For Cu3Ge (P-6m2), the share of Cu replaced by Fe is sought at which the lattice parameter a equals 2.693 Å, within 0.001 Å. Calculations with PBEsol, carried out in GPAW, provide the answer. Calculations can be performed only at the following settings: 0, 3.7, 8.33 and 16.67 %.

Starting at 3.7 %, one obtains 2.691 Å. The result lies below the target. To establish which way to move, a second run is made at 16.67 %, yielding 2.680 Å. On a linear estimate from the preceding two runs, the target should be met near 1.3 %. The next run is at 0 %, the nearest setting available, and gives 2.693 Å. It agrees with the target of 2.693 Å within the tolerance, which concludes the search.